This record addresses the following question: which of 14 crystals of space group F222 that contain silicon has a maximum zone-centre phonon frequency without LO shift of 411 cm⁻¹, within 3 cm⁻¹? The maximum zone-centre phonon frequency without LO shift is calculated for one candidate at a time with PET-MAD-S 1.6 in UPET 0.3.1. The bulk modulus of each candidate is known from earlier calculations and is listed below.

| candidate | bulk modulus (GPa) |
|---|---|
| HfTiSi4 | 133.75 |
| TiMoSi2Ge2 | 157.50 |
| HfTiSi2Ge2 | 117.09 |
| NbWSi4 | 188.23 |
| TiWSi4 | 172.27 |
| TiNbSi4 | 147.33 |
| TiTaSi2Ge2 | 141.09 |
| TiVSi4 | 152.55 |
| TiNbSi2Ge2 | 138.57 |
| HfWSi4 | 156.92 |
| ZrTiSi2Ge2 | 112.33 |
| TiVSi2Ge2 | 137.88 |
| TiWSi2Ge2 | 152.37 |
| ZrWSi4 | 158.08 |

For crystals of space group F222 that contain silicon, earlier results indicate that bulk modulus and maximum zone-centre phonon frequency without LO shift mostly rise together. Candidates with a higher bulk modulus are therefore expected to have a higher maximum zone-centre phonon frequency without LO shift. For HfTiSi2Ge2, the first crystal calculated, the maximum zone-centre phonon frequency without LO shift is 357 cm⁻¹. Since the result is below target, TiNbSi4 is chosen for its higher bulk modulus of 147.33 GPa. It gives 410 cm⁻¹. With this result the target of 411 cm⁻¹ is met within the tolerance, and this crystal is therefore the answer.